### Search over pressure for a chosen mean nearest-neighbour distance of LaAs (rock salt)

Using PBE in Quantum ESPRESSO, I search for the pressure that gives LaAs (rock salt) a mean nearest-neighbour distance of 3.057 Å, with a tolerance of 0.003 Å. Only the following settings can be used for a run: 0, 1, 2, 3 and 4 GPa.

At 0 GPa, the first calculation yields 3.098 Å. At this point the result was too high. It is known that pressure usually brings the atoms closer together, so the next run used 2 GPa and gave 3.069 Å. A linear estimate from the last two runs puts the target near 2.8 GPa, so I run at 3 GPa, the closest setting available. It gives 3.055 Å. The search is complete after three runs, as the result falls within the tolerance.